### Finding the share of Sb replaced by As that gives AlGa2InSb4 (Pm) a chosen lattice parameter a

Calculations with r2SCAN in the unnamed code are used to find the share of Sb replaced by As at which the lattice parameter a of AlGa2InSb4 (Pm) comes to 7.11 Å, within 0.03 Å. Runs are possible at 0, 25, 50, 75 and 100 %, and not at any setting in between.

The result of the first run, at 100 %, is 6.72 Å. The search began at the edge of the available settings, where the result came out too low. This leaves one direction open, and the run with 50 % gives 7.01 Å. A linear estimate from the last two results places the target near 33 %, so the next run is at 25 %, the closest setting. It gives 7.13 Å. This is close enough to the target to fall within the tolerance, and the search finishes with three runs.